### A screen of crystals that contain zinc for a chosen effective electron mass

Which of 12 crystals that contain zinc has an effective electron mass of 0.30 mₑ, within 0.01 mₑ? We calculate the effective electron mass with LDA in SIESTA 5.4.2, one candidate at a time. The structures used here come from an earlier relaxation with PBEsol.

From earlier calculations, the band gap of each candidate is known:

```
candidate	band gap (eV)
Mg3Zn3Cd4Hg2S12 (P31m)	1.33
MgZnSi2N4 (Pc)	3.72
MgZn3Te4 (P6_3mc)	1.46
ZrZnO3 (R3c)	3.85
MgZnCdHgS4 (P3)	1.15
MgZnGe2O6 (C2/c)	2.35
ZnTl3Cl5 (I4/mcm)	3.06
ZnPbSe2 (P3m1)	0.54
K3ZnCl5 (I4/mcm)	4.10
Zn3BeSeS3 (R3m)	2.05
MgZnSi2O6 (Cm)	3.34
Zn3PbTe4 (P6_3mc)	0.33
```

Earlier results for crystals that contain zinc show that a larger band gap mostly goes with a larger effective electron mass. This guides the choice.

We start with K3ZnCl5. The result is 0.42 mₑ. Above the target. Next candidate: MgZnSi2O6, with a smaller band gap of 3.34 eV. Result: 0.36 mₑ. A straight line through the last two results reaches the target at a band gap near 2.58 eV. The closest candidate still left is MgZnGe2O6 (2.35 eV), which gives 0.31 mₑ. This crystal meets the target of 0.30 mₑ. The search ends after three runs.